### Matching a required effective electron mass within crystals that contain hydrogen

The task is to find which of 14 crystals that contain hydrogen has an effective electron mass of 3.354 mₑ, within 0.100 mₑ. We calculate the effective electron mass one candidate at a time with HSE06+D3 in VASP.

Earlier calculations supply the band gap for every candidate. The table collects these values.

```
candidate    structure  band gap (eV)
PH2C8SF3           P-1            2.3
H4CN2O         P-42_1m            6.7
TeH2C10O2F4        P-1            3.7
HgH4C3NCl2         P-1            4.2
H4C9N2O           C2/m            2.9
H5C5SN3            P-1            3.1
H7C11N          P2_1/c            2.9
H2SeC10O2F4        P-1            4.0
H4CSN2          P2_1/c            5.6
H3CF            P2_1/c            9.0
HC4NCl             P-1            2.4
SnH9C3I         P2_1/m            5.1
SiH9C3Cl        P2_1/m            7.2
PbH3F             Pnma            5.6
```

For crystals that contain hydrogen, earlier results link a larger band gap to a smaller effective electron mass in most cases, and the search follows this trend. The search begins with SiH9C3Cl. Its effective electron mass comes out at 0.546 mₑ. To raise the value, we pick a crystal with a smaller band gap, H5C5SN3 at 3.1 eV. It gives 2.032 mₑ. That is too low, so the next candidate has a smaller band gap: PH2C8SF3, at 2.3 eV. It gives 3.290 mₑ. This crystal satisfies the target of 3.354 mₑ within the tolerance, and the search closes after three runs.